Search among crystals that contain antimony for a given maximum zone-centre phonon frequency without LO shift

Which of 14 crystals that contain antimony has a maximum zone-centre phonon frequency without LO shift of 682.3 cm⁻¹, within 20.0 cm⁻¹? We calculate the maximum zone-centre phonon frequency without LO shift for one candidate at a time with MACE-MPA-0+D3(BJ) in MACE 0.3.16. For each candidate, the volume per atom is known from earlier calculations. The table shows these values.

| candidate | structure | volume per atom (Å³) |
|---|---|---|
| SnSb2O6 | R3 | 15.0 |
| KSbS2 | R-3m | 25.8 |
| BiSb3S6 | Cm | 24.2 |
| Ga3SbAs2 | Imm2 | 24.6 |
| Bi3Sb3Te5Se4 | Cm | 30.6 |
| InSb3Te3Se3 | Cm | 28.5 |
| NaSbO3 | P4/mbm | 11.7 |
| Bi5Sb3Se12 | Pm | 27.7 |
| Sb2Te2Se | R-3m | 29.8 |
| Sb2AsBr2Cl | Pmn2_1 | 28.7 |
| Sb3AsTe5S | R3m | 28.7 |
| AuSbP2Se6 | C2 | 25.6 |
| NaSbO3 | Cmcm | 11.5 |
| Bi2Sb2Te3S3 | Cm | 28.8 |

The choice follows a trend seen in earlier results for crystals that contain antimony. When the volume per atom is larger, the maximum zone-centre phonon frequency without LO shift is mostly lower. We start with Bi5Sb3Se12. It gives 198.1 cm⁻¹. Below the target, so we move to a smaller volume per atom. SnSb2O6 has 15.0 Å³ and gives 685.0 cm⁻¹. This crystal is the match. The search took two runs.